This section identifies a crystal among 14 crystals of space group P2/m whose volume per atom equals 27.137 Å³ within 0.500 Å³. Each candidate is calculated in turn with optB88-vdW in CP2K.

We list the known mean atomic mass of the candidates below.

| candidate | mean atomic mass (u) |
|---|---|
| ZnHgPb6Te8 | 158.12 |
| HfSeS | 96.51 |
| ZrHfTi2Te8 | 115.52 |
| ZrWSe4 | 98.49 |
| ZrHfTe2Se2 | 113.81 |
| CaScBiTe2Se2 | 101.02 |
| HfSnTe4 | 134.60 |
| ZnHgPb6S8 | 110.35 |
| ZrSnTe4 | 120.06 |
| PdMoTe4 | 118.80 |
| ZnHgPb6Se8 | 133.81 |
| MoSnTe4 | 120.84 |
| ZrWS4 | 67.22 |
| Ti3GeO8 | 28.69 |

Among crystals of space group P2/m, earlier results indicate that the mean atomic mass and the volume per atom mostly rise together, with a higher mean atomic mass pointing to a larger volume per atom. This guides the search.

The first candidate is ZnHgPb6Te8, whose volume per atom comes out at 35.739 Å³. To bring the value down, we move to ZrHfTi2Te8, which has a lower mean atomic mass (115.52 u). Its result is 29.997 Å³. A linear estimate from the last two results places the target near a mean atomic mass of 94.30 u. The nearest remaining candidate, HfSeS with 96.51 u, yields 24.053 Å³. From a straight line through the two most recent results, the target corresponds to a mean atomic mass of about 106.37 u. The closest remaining crystal is ZnHgPb6S8 (110.35 u), with a result of 26.997 Å³. This makes it the crystal sought, and the search stops here.